Goal: among 10 films that contain germanium, one with an ionisation energy of 8.2 eV, within 0.1 eV. The ionisation energy is calculated per candidate with LDA in VASP. The crystal structures were relaxed with r2SCAN before these calculations. The following table gives the band gap of the candidates, taken from earlier calculations.

<table>
<tr><th>candidate</th><th>crystal structure</th><th>film</th><th>band gap (eV)</th></tr>
<tr><td>Si3Ge4C(11-20)</td><td>P3m1</td><td>3.7 Å</td><td>0.695</td></tr>
<tr><td>Ge3N4(0001)</td><td>P6_3/m</td><td>7.7 Å</td><td>0.850</td></tr>
<tr><td>CuGeAsSe(11-20)</td><td>R3m</td><td>7.9 Å</td><td>0.272</td></tr>
<tr><td>Ge2SnO6(001)</td><td>C2/c</td><td>10.6 Å</td><td>1.189</td></tr>
<tr><td>GeSnN2(010)</td><td>Ima2</td><td>11.5 Å</td><td>0.642</td></tr>
<tr><td>Ge2BiSbTe5(010)</td><td>Cm</td><td>6.1 Å</td><td>0.880</td></tr>
<tr><td>Al4GeO8(001)</td><td>C2/m</td><td>15.1 Å</td><td>2.110</td></tr>
<tr><td>GeO2(001)</td><td>P4_12_12</td><td>7.2 Å</td><td>2.171</td></tr>
<tr><td>Ge5C(11-20)</td><td>P3m1</td><td>3.8 Å</td><td>0.400</td></tr>
<tr><td>TiGeO4(100)</td><td>P-42_1m</td><td>6.8 Å</td><td>2.231</td></tr>
</table>

For films that contain germanium, earlier results link a larger band gap to a higher ionisation energy in most cases. The choice of candidates follows this rule. The search begins with Ge5C(11-20), which gives 4.9 eV. The result falls short of the target. We pick a crystal with a larger band gap, Al4GeO8(001) at 2.110 eV, and obtain 6.9 eV. This is too low, so the next candidate has a larger band gap: TiGeO4(100), with 2.231 eV. It gives 8.3 eV. With this result the target of 8.2 eV is met, and the search among the crystals is complete.